## Search over share of Nb replaced by Ta for a target mean nearest-neighbour distance in Nb2N (P-31m)

This search looks for the share of Nb replaced by Ta at which Nb2N (P-31m) has a mean nearest-neighbour distance of 2.1509 Å, within 0.0008 Å. Each run uses PBE in CP2K. Runs are available only at 0, 33.3, 66.7, 83.3 and 100 %.

The search starts at 33.3 %. The result is 2.1538 Å.

This is above the target. A second run at 83.3 % is needed to see the trend. It gives 2.1489 Å.

From a straight line through the last two runs, the target lies at about 63 %. At 66.7 %, the nearest setting, the result is 2.1511 Å.

No further runs are needed. The tolerance is met.